**Setting the minimum direct gap of WS2 (single layer) by adjustment of the strain along a shortest lattice vector under uniaxial stress**

At what strain along a shortest lattice vector under uniaxial stress does the minimum direct gap of WS2 (single layer) come to 1.75 eV, within a tolerance of 0.01 eV? This is settled by calculations at the PBE level in GPAW. Calculations are, however, available only at 0, +1.5, +3 and +4.5 %, so the answer must be drawn from these settings alone.

A first calculation at +3 % produces 1.65 eV. This is too low, and a single run does not show in which direction to proceed, so a second run is made at +1.5 %. It gives 1.75 eV. This falls within the tolerance, and the search concludes after two runs.